The task is to find the pressure at which InAs (zinc blende) has a density of 5.75 g/cm³, within 0.02 g/cm³. The runs use GFN1-xTB in tblite. Runs can be done only at 0, 1.5, 3 and 4.5 GPa.

Run one is made at 3 GPa and gives 5.88 g/cm³. Next step: 0 GPa, chosen because the value is too high and pressure raises the density. This run gives 5.59 g/cm³. Next comes 1.5 GPa, the available setting nearest to 1.7 GPa, where a straight line through the last two runs reaches the target. It gives 5.75 g/cm³. Since this lies within the tolerance of the target value, no further runs are needed.